Question: at what biaxial strain in its plane does the band gap of GaTe (single layer) reach 1.774 eV, within 0.010 eV? I answered this with rSCAN calculations in GPAW 26.7.0. All calculations use structures relaxed previously with PBEsol. There are no runs outside -1, 0, +1 and +2 %, so intermediate settings cannot be checked.

At 0 % the result is 1.847 eV.
Too high. With a single point the direction is unknown, so a second run at +1 %: 1.767 eV.
This meets the target within the tolerance. Total: two runs.